Goal: find the strain along [001] under uniaxial stress at which the uniaxial stress of ScAlN2 (Cm) equals −0.816 GPa to within 0.200 GPa. Method: PBE calculations in VASP 6.6.1. Only the following settings can be used in a run: -3, -1.5, +1.5 and +3 %.

Run 1 is at +1.5 % and gives 1.147 GPa. The next run uses −3 % and gives −1.334 GPa. This choice follows from two facts: the value so far is too high, and more stretching needs more tensile stress.

The linear estimate from the last two runs is about −2.1 %. At −1.5 %, the nearest available setting, the result is −0.793 GPa. The result meets the target of −0.816 GPa within the tolerance. The search stops here.

The following table summarizes every run above, listed in the sequence in which it was done.

```
strain (%),uniaxial stress (GPa)
1.5,1.147
-3,-1.334
-1.5,-0.793
```